### Matching a wanted band gap within a set of crystals that contain indium

The aim is to find, among 12 crystals that contain indium, a crystal whose band gap is 0.208 eV to within 0.030 eV. Candidates are calculated one after another using PBEsol in Quantum ESPRESSO 7.5. The table below gives the known mean atomic mass for every candidate.

| candidate | structure | mean atomic mass (u) |
|---|---|---|
| Ga6InN7 | R3m | 45 |
| Sr3Zr3In2N2 | P-4m2 | 79 |
| MnInNiAu | P-43m | 106 |
| YIn7N8 | P4/mmm | 63 |
| AlGaIn2B2As6 | Cm | 66 |
| Ga3InP4 | P-43m | 56 |
| Ga2In3Sb4As | R3m | 105 |
| Al2In4Sb2AsP3 | Cm | 77 |
| Al4GaIn5As6P4 | Pm | 66 |
| YScIn2N4 | P4mm | 52 |
| GaIn4Sb3P2 | Imm2 | 96 |
| KSrIn3P4 | P-43m | 66 |

Earlier results for crystals that contain indium show that those with a higher mean atomic mass mostly have a smaller band gap. This relation guides the choice of the next candidate.

The first result, for Ga6InN7, is 0.703 eV. The last value being too high, Al2In4Sb2AsP3 follows, with a higher mean atomic mass of 77 u. It returns 0.205 eV. This is the crystal that was sought, and the search ends here.